The aim was to find the biaxial strain in the (110) plane at which the band gap of SnO2 (rutile) reached 2.3 eV, within 0.1 eV. This was done with HSE06 calculations in VASP. The structures used here had previously been relaxed with r2SCAN. Runs could be performed only at 0, +1.2, +2.4 and +3.6 %.

The first run, at 0 %, gave 2.8 eV. At the outermost setting the value was too high. This left the settings on one side only, and of these +1.2 % was taken next. It gave 2.5 eV. Drawing a straight line through the last two results placed the target near +2.0 %. The closest setting available was +2.4 %, and it gave 2.3 eV. The search was therefore finished, having reached 2.3 eV within the tolerance.